Screening crystals that contain phosphorus for a specified Young's modulus

Which of 10 crystals that contain phosphorus has a Young's modulus of 70.6 GPa, to within 2.0 GPa? To answer this, the Young's modulus is calculated with PET-OMAD-S+D3(BJ) in UPET for one candidate at a time. Previous calculations supply the following values of the mean nearest-neighbour distance for the candidates.

| candidate | structure | mean nearest-neighbour distance (Å) |
|---|---|---|
| Al4InP5 | R3m | 2.36 |
| CaMgPb2P4 | I-4 | 2.58 |
| AlGaPN | P3m1 | 2.04 |
| AlGa2P3 | I-4m2 | 2.34 |
| Al5GaAs2P4 | Cm | 2.36 |
| In2AsP | P3m1 | 2.55 |
| Al3In5P4N4 | P3m1 | 2.18 |
| Sr2Ca2AsPBr2 | I4/mmm | 2.95 |
| Al5As2P3 | R3m | 2.37 |
| Al8Sb6AsP | Amm2 | 2.51 |

In earlier results for crystals that contain phosphorus, the mean nearest-neighbour distance and the Young's modulus mostly move in opposite directions, those with a larger mean nearest-neighbour distance having a lower Young's modulus. This serves as a guide to the choice.

For Al8Sb6AsP, the first candidate, the calculation yields 76.5 GPa.

To lower the result, the search moves to a larger mean nearest-neighbour distance, selecting CaMgPb2P4 (2.58 Å). The value obtained is 26.3 GPa.

A straight line through the preceding two results meets the target at a mean nearest-neighbour distance of approximately 2.52 Å. The candidate closest to this is In2AsP, with 2.55 Å, and it yields 71.0 GPa.

This identifies the crystal sought, and the search concludes after three runs.